# Searching crystals that contain iron for a given volume per atom

We have 11 crystals that contain iron and want the one whose volume per atom is 9.806 Å³, give or take 0.100 Å³. Using MACE-MPA-0 in MACE 0.3.16, we compute the volume per atom candidate by candidate.

Here are the candidates with their known mean atomic mass:

| candidate | mean atomic mass (u) |
|---|---|
| GaFe2O4 (Imma) | 35.1 |
| Mn4FeCoGe2 (P-4m2) | 60.0 |
| FeCoNi2 (P4mm) | 58.0 |
| FeAgAs (P4/nmm) | 79.5 |
| FeSiAs (half-Heusler) | 53.0 |
| FeNi2 (Cmmm) | 57.7 |
| SrFe2SnO6 (P4/mmm) | 41.4 |
| FeNi2Rh (F-43m) | 69.0 |
| Cr3Ga2Fe3C2 (P-4m2) | 48.7 |
| Fe2CoNi3Pt2 (C2/m) | 92.1 |
| VFeN2 (P-4m2) | 33.7 |

The choice is guided by earlier results for crystals that contain iron, in which those with a higher mean atomic mass mostly have a larger volume per atom.

First up is Cr3Ga2Fe3C2, with a volume per atom of 11.204 Å³. The value is too high. Going to a lower mean atomic mass, the next candidate is GaFe2O4 at 35.1 u, giving 11.344 Å³. GaFe2O4 does not follow the rule of thumb, as its result lies further from the target. So the mean atomic mass alone does not settle it, and we continue. Since the result is above the target, we pick VFeN2, with a lower mean atomic mass of 33.7 u. Result: 9.834 Å³. Close enough to 9.806 Å³. This crystal is the one we were after.